The target is a density of 7.06 g/cm³, with a tolerance of 0.10 g/cm³, and the candidates are 8 crystals of space group Pm-3n. Their density is calculated one by one with PW91 in VASP. For all candidates the mean atomic mass is available in advance, as shown below.

| candidate | mean atomic mass (u) |
|---|---|
| V3Sb | 69 |
| V3Si | 45 |
| V3Au | 87 |
| Nb3Ga | 87 |
| Nb3Ir | 118 |
| Nb3Al | 76 |
| Nb3In | 98 |
| V3Co | 53 |

For crystals of space group Pm-3n, it is known from earlier results that the mean atomic mass and the density mostly rise together: those with a higher mean atomic mass tend to have a higher density. This served as a guide in choosing.

The search begins with V3Si, for which the calculation gives 5.77 g/cm³. This is too low, so a crystal with a higher mean atomic mass is tried next: V3Sb, whose mean atomic mass is 69 u. It gives 7.58 g/cm³. The value exceeds the target, and the search therefore moves to a lower mean atomic mass. For V3Co, with a mean atomic mass of 53 u, the result is 7.00 g/cm³. The search is complete with V3Co, which reaches 7.00 g/cm³ and so meets the target of 7.06 g/cm³ after three runs.